Sought among 12 crystals of three elements: a volume per atom of 9.708 Å³, within 0.600 Å³. Candidates are calculated one at a time with GFN1-xTB in tblite. Mean atomic mass, already known, for each candidate:

| candidate | mean atomic mass (u) |
|---|---|
| In4As3P (R3m) | 89.4 |
| Ga3InP4 (Pm) | 56.0 |
| In3AsP2 (Pmn2_1) | 80.2 |
| Ga3SbN4 (Pm) | 48.4 |
| ZnAg6Cl8 (Fm-3m) | 66.4 |
| Al4GaP5 (I-4m2) | 33.3 |
| Si4GeSn3 (R3m) | 67.6 |
| Ti4C3O (Cmmm) | 30.4 |
| Al8As7P (P3m1) | 48.2 |
| Si3SnC4 (P-43m) | 31.4 |
| SiGe2Sn (I2_12_12_1) | 73.0 |
| GaB5P6 (Cm) | 25.8 |

Previous results for crystals of three elements mostly pair a higher mean atomic mass with a larger volume per atom, and candidates are chosen accordingly.

1. The first candidate, Al4GaP5, gives 21.637 Å³.
2. The result is too high, which points to a lower mean atomic mass. The next candidate is therefore Ti4C3O, with a mean atomic mass of 30.4 u, and it gives 9.808 Å³.

This crystal is the one looked for, and the search ends here.